# Searching films that contain zinc for a target ionisation energy

This part of the data set looks for a crystal among 11 films that contain zinc whose ionisation energy is 6.16 eV, to within 0.08 eV. Candidates are calculated one after the other with RPBE in SIESTA 5.4.2. The crystal structures used here had already been relaxed with PBEsol before these calculations were run.

Earlier calculations supply the band gap of the candidates, and the table below gathers these values.

| candidate | crystal structure | film | band gap (eV) |
|---|---|---|---|
| Mg4ZnO5(001) | Immm | 14.9 Å | 2.011 |
| MgZn3S4(11-20) | P3m1 | 9.6 Å | 3.264 |
| ZnCdHgTe3(100) | Imm2 | 6.7 Å | 1.531 |
| MgZn3O4(010) | Cm | 8.1 Å | 2.030 |
| ZnHgSeS(11-20) | P3m1 | 10.1 Å | 1.412 |
| ZnSnN2(11-20) | P3m1 | 6.8 Å | 0.248 |
| Mg5ZnO6(100) | C2/m | 19.0 Å | 3.551 |
| Ti3Zn2O8(0001) | R-3m | 14.1 Å | 2.297 |
| BaZnF4(110) | Cmc2_1 | 12.1 Å | 5.304 |
| ZnHg4Se5(11-20) | R3m | 4.3 Å | 1.799 |
| NaZnSb(100) | P4/nmm | 11.0 Å | 0.167 |

In earlier results for films that contain zinc, a higher ionisation energy mostly appears together with a larger band gap, and the search used this relation to decide which candidates to calculate. The first candidate is ZnHgSeS(11-20), which gives 5.57 eV. Being below the target, this calls for a larger band gap. The next candidate is therefore MgZn3O4(010), whose band gap of 2.030 eV leads to 5.41 eV. Contrary to the rule of thumb, MgZn3O4(010) took the value further from the target. The band gap evidently does not decide the outcome by itself, and the search goes on. Since the value lies below the target, the search moves to a larger band gap and takes MgZn3S4(11-20) (3.264 eV), which yields 6.12 eV. This crystal is therefore the one the search was looking for, found after three runs.